At which share of Zn replaced by Mg does the formation energy of Zn6TeSe3S2 (Pm) reach -0.7615 eV/atom, within 0.0300 eV/atom? Calculations with MACE-MPA-0 in MACE answer this. At settings other than 0, 16.7, 50, 83.3 and 100 %, no runs can be done.

The search begins at 83.3 %, with a result of -1.1200 eV/atom.

Since the value is too low and a single run cannot tell the direction, 16.7 % is tried next, giving -0.7590 eV/atom.

This falls within the tolerance, so the search for -0.7615 eV/atom ends with two runs.

By interpolation, the setting for exactly -0.7615 eV/atom is roughly 17.2 %.